At what share of C replaced by B does K2CO3 (C2/c) have a lattice parameter b of 9.9925 Å, within 0.0040 Å? PBEsol runs in the unnamed plane-wave code are used to find out. The available settings are 0, 8.33, 12.5 and 25 %, and nothing in between can be run.

Run one: 0 %, giving 9.9663 Å. Run one took an extreme setting and fell short. Settings on one side are all that is left. Trying 12.5 % gives 10.0024 Å. The last two results, joined by a straight line, point to about 9.1 %. At 8.33 %, the closest setting, the value is 9.9902 Å. Here the search ends, since the result is within the tolerance.